At what strain along [110] under uniaxial stress does LiLaZn4Ge4 (P4mm) get a transverse strain of 0.5 %, within 0.1 %? Calculations with PBEsol in GPAW 26.7.0 answer that. The available runs are at -3, -1.5, +1.5 and +3 %, and computing at any other setting was not possible.

At -3 %, the first calculation comes out at 1.0 %. So far the result is too high, and a crystal that is stretched in one direction usually shrinks across it. That points to +1.5 %, and running it gave -0.5 %.

Drawing a straight line through the last two points puts the target near -1.5 %. At -1.5 %, the closest setting available, the result is 0.5 %. That matches 0.5 % within tolerance, so the search is done.